## Which of the crystals that contain germanium has the wanted Debye temperature

The Debye temperature is to be 291.3 K, within 10.0 K, for one of 12 crystals that contain germanium. Candidates are calculated singly with PET-OMat-S, using UPET 0.3.1. The following table lists the volume per atom for each candidate, taken from earlier calculations.

| candidate | structure | volume per atom (Å³) |
|---|---|---|
| PdMoGe2 | P2_1 | 15.7 |
| TiMoGe | P-62m | 15.9 |
| Co2Pt2SiGe3 | Pm | 14.7 |
| Ni2Pt4SiGe2 | Amm2 | 14.5 |
| Ge2SnPb2C | I-4m2 | 27.3 |
| Ti3Co3Si2Ge | P-62m | 13.3 |
| V2Pd2Si3Ge | Pm | 14.9 |
| ZrTi2NbSi6Ge2 | C2 | 15.5 |
| Co3GeSnS2 | R-3m | 14.8 |
| GeSn3C2 | P6_3mc | 20.3 |
| Mn3Fe6SiGe2 | Immm | 11.3 |
| Ir4SiGe3 | Pm | 15.7 |

Earlier results for crystals that contain germanium show that those with a larger volume per atom mostly have a lower Debye temperature. This guides the choice. Candidate 1 is Ge2SnPb2C, with a Debye temperature of 202.1 K. The value is too low. Moving to a smaller volume per atom, GeSn3C2 (20.3 Å³) gives 291.4 K. This crystal therefore meets the requirement, which ends the search.